Goal: among 14 crystals that contain sulfur, find one with a volume per atom of 27.3 Å³ within 0.6 Å³. The volume per atom is computed with r2SCAN in the unnamed plane-wave code for one candidate after another.

For each candidate I already have the mean atomic mass:

```
candidate	mean atomic mass (u)
SnSO (P4/nmm)	55.6
Cd5TeSe2S2 (I-4m2)	91.2
SnPb6S7 (R-3m)	113.3
AlGaCu2Se2S2 (C2)	55.7
Ta2S5 (Cmmm)	74.6
ZnHgTeS (P-4m2)	106.4
AgSbSeS (R3m)	85.2
La2BeSb2S (P-6m2)	93.7
Tl4SeS3 (Fmm2)	124.1
ZnCuAgGeS4 (I-4)	54.7
Mo6SbS8 (R-3)	63.6
Cd3HgTe2SeS (Cm)	113.0
Li4CuAg3S4 (I-42m)	45.3
BaSnSO2 (P4/mmm)	64.0
```

For crystals that contain sulfur, earlier results link a higher mean atomic mass to a larger volume per atom in most cases. That guided which candidate I took.

First run: BaSnSO2, giving 17.9 Å³. That is too low, so the next candidate should have a higher mean atomic mass. I chose ZnHgTeS, whose mean atomic mass is 106.4 u. It gives 27.0 Å³. This is the crystal I was looking for, so the search ends here.